Of 14 single layers, the one whose in-plane Young's modulus equals 80.0 N/m to within 5.0 N/m is to be identified. Calculations are done singly, with PET-OMat-S+D3(BJ) using UPET 0.3.1.

Earlier calculations provide the mean nearest-neighbour distance for every candidate, as given in the following table.

```
candidate   mean nearest-neighbour distance (Å)
WSeS                                       2.46
In6TeSe3S2                                 2.63
CdAsO3                                     1.87
InSbTe3                                    2.97
BP                                         1.85
PtSeS                                      2.44
Al2SeS                                     2.39
WMoTe4                                     2.72
WMoS4                                      2.40
PbI2                                       3.24
Ga6TeSe3S2                                 2.44
SnI2                                       3.19
AlBP2                                      1.97
Y2S3                                       2.67
```

For single layers, previous results indicate that the in-plane Young's modulus is mostly lower when the mean nearest-neighbour distance is larger. This is used to order the candidates.

The search began with PtSeS. Its in-plane Young's modulus came out as 60.4 N/m. The result falls short of the target. The next candidate is therefore Al2SeS, whose mean nearest-neighbour distance is smaller at 2.39 Å. Its result was 74.4 N/m. The value lies below the target. The next calculation was for AlBP2, which has a smaller mean nearest-neighbour distance (1.97 Å), and the result was 80.3 N/m. The result matches the target of 80.0 N/m, so this is the crystal that was looked for. The search took three runs.